Finding the pressure that gives Al2GaInSb4 (Pmm2) a chosen lattice parameter a

We seek the pressure at which Al2GaInSb4 (Pmm2) has a lattice parameter a of 4.37 Å, to within 0.01 Å. The answer comes from PET-OMAD-S calculations run in UPET. Calculations are available only at 0, 1, 2, 3 and 4 GPa.

Starting at 0 GPa, the calculation returns 4.40 Å. Because pressure usually shortens the lattice parameters, the search can respond to a value that is too high in a definite way. It continues with 2 GPa. That run gives 4.34 Å. Drawing a straight line through the two latest points places the target near 1.0 GPa. The run is made at 1 GPa, the nearest available setting, and gives 4.37 Å. This meets the target of 4.37 Å within the tolerance. Three runs were needed in total.